The question addressed here is what thickness of a film with (100) faces gives TaWN2 (Imm2) a surface energy of 2.650 J/m², to within 0.020 J/m². Each step is a calculation with PBEsol, carried out in VASP 6.6.1. The available settings are limited to 4.3, 5.8, 7.2 and 8.7 Å.

Starting at 5.8 Å, the value obtained is 2.694 J/m². This is too high, and a single run does not show which direction to take, so a second run is made at 8.7 Å. It gives 2.578 J/m².

The runs at 5.8 Å and 8.7 Å enclose the target, so the next setting is 7.2 Å, between them. The result is 2.650 J/m². The value is accepted, being within the tolerance, and the search ends.